# Crystals of space group Pm-3m that contain iodine screened for a target Young's modulus

Which of 12 crystals of space group Pm-3m that contain iodine has a Young's modulus of 14.9 GPa, within 0.8 GPa? The Young's modulus is calculated for one candidate at a time, with PET-OMAD-S in UPET 0.3.1.

The table below lists the formation energy of every candidate, taken from earlier calculations.

```
candidate,formation energy (eV/atom)
KNa3I4,-1.4056
K4HI3,-1.1827
Na3SI,-1.1498
Rb3LiI4,-1.4480
Rb4I3Br,-1.6539
Cs3RbI4,-1.6465
Cs3KI4,-1.6305
RbLi3I4,-1.2533
Na4HI3,-0.9841
CsK3I4,-1.5839
Na4ICl3,-1.6689
Li4HI3,-0.9534
```

For crystals of space group Pm-3m that contain iodine, earlier results indicate that a higher formation energy mostly goes with a higher Young's modulus, and the choice of candidates is guided by this.

1. The first candidate is Rb4I3Br, and its Young's modulus comes out as 13.4 GPa.
2. The value is below the target, which points to a higher formation energy. Accordingly, Cs3KI4 (formation energy -1.6305 eV/atom) is calculated and gives 10.6 GPa.
3. This departs from the rule of thumb: Cs3KI4 lies further from the target. The formation energy is thus not the only factor, and the search proceeds. Since the value lies below the target, Rb3LiI4 follows, with its higher formation energy of -1.4480 eV/atom. It yields 14.9 GPa.

With this value the target of 14.9 GPa is met within the tolerance, and this crystal is taken as the one sought.